The volume per atom of AlGa2InO6 (R3) is to be brought to 10.56 Å³, within 0.01 Å³, by adjusting the biaxial strain in the (0001) plane. Each run is a PBE calculation in VASP 6.6.1. The available runs are limited to the settings -1, -0.5, 0, +0.5 and +1 %.

The search begins at -0.5 %, which gives 10.36 Å³. Given that stretching a crystal usually gives it more volume, a value that is too low points towards 0 %. The run at that setting gives 10.43 Å³. The straight line through the two most recent results meets the target at about +0.93 %. The nearest possible setting is +1 %, and it gives 10.56 Å³. The result meets the target within the tolerance, and the search stops here, after three runs.